The question is which pressure brings the lattice parameter c of ZrO2 (P4_2/nmc) to 5.1372 Å, within 0.0050 Å. Calculations with PET-MAD-S 1.6 in UPET 0.3.1 answer it. Runs are possible only at 0, 2.5, 5 and 7.5 GPa.

At 5 GPa, the first result is 5.1658 Å.

The value so far is too high. It is known that pressure usually shortens the lattice parameters. This points to 7.5 GPa. The run there gave 5.1341 Å.

The value falls inside the tolerance. The search took two runs in all.

Exactly 5.1372 Å corresponds to about 7.26 GPa, by interpolation between runs.